Which of 10 crystals that contain strontium has a bulk modulus of 67 GPa, within 5 GPa? The bulk modulus is calculated with PBEsol in SIESTA 5.4.2, one candidate at a time. Earlier calculations give the following values of mean nearest-neighbour distance for the candidates.

| candidate | mean nearest-neighbour distance (Å) |
|---|---|
| Sr2Y2P2C (P-6m2) | 2.728 |
| Sr2ZrTiO6 (P4/m) | 2.111 |
| SrFeO2 (P4/mmm) | 2.098 |
| SrCaO2 (P4/nmm) | 2.390 |
| Sr5AlCd4 (P4/mmm) | 3.387 |
| Sr2H2BrCl (P4mm) | 2.687 |
| SrZrO3 (cubic perovskite) | 2.238 |
| SrAg2S2 (P-3m1) | 2.686 |
| SrTe (rock salt) | 3.305 |
| BaSrF4 (R-3m) | 2.528 |

For crystals that contain strontium, earlier results suggest that a larger mean nearest-neighbour distance usually comes with a lower bulk modulus, so the choice follows that trend.

The calculation for SrTe, the first candidate, gives a bulk modulus of 37 GPa. The last value is too low. Choosing a smaller mean nearest-neighbour distance leads to Sr2H2BrCl, with a mean nearest-neighbour distance of 2.687 Å, which gives 41 GPa. Since the value falls short of the target, we turn to a crystal with a smaller mean nearest-neighbour distance, BaSrF4 (2.528 Å). Its result is 70 GPa. Its result lies within the tolerance, so this is the crystal that was looked for.